I looked for the biaxial strain in the (10-10) plane that brings the minimum direct gap of Si3N4 (P6_3/m) to 6.267 eV, within 0.020 eV, using HSE06@PBE in GPAW 26.7.0 and trying one setting after another. Before these calculations, the structures were relaxed with PBEsol. Runs are possible only at -2.4, -1.6, -0.8 and 0 %, so that is the set of settings to choose from.

The first setting was 0 %, with a result of 6.037 eV. Because the run at the end of the range already gave too low a value, the remaining candidates all lay on one side of it. Of those, -0.8 % was next, and it gave 6.148 eV.

The last two runs, joined by a straight line, point to about -1.66 %. I ran the nearest setting available, -1.6 %, which came out at 6.258 eV. Since this lies within the tolerance, the search was complete after three runs.